Calculations with PBEsol in FLEUR determine the biaxial strain in the (0001) plane at which the Fermi velocity of CoCu (NiAs type) comes to 3.16 ×10⁵ m/s, within 0.01 ×10⁵ m/s. The accessible settings are limited to 0, +0.5, +1 and +1.5 %.

First run: +0.5 %, with 3.22 ×10⁵ m/s.

The result exceeds the target, and one run cannot show the way, so a run at +1 % follows. It yields 3.19 ×10⁵ m/s.

The last two runs, joined by a straight line, reach the target at about +1.50 %. The run at +1.5 %, the nearest setting, yields 3.16 ×10⁵ m/s.

This meets the target within the tolerance, and no further runs are needed.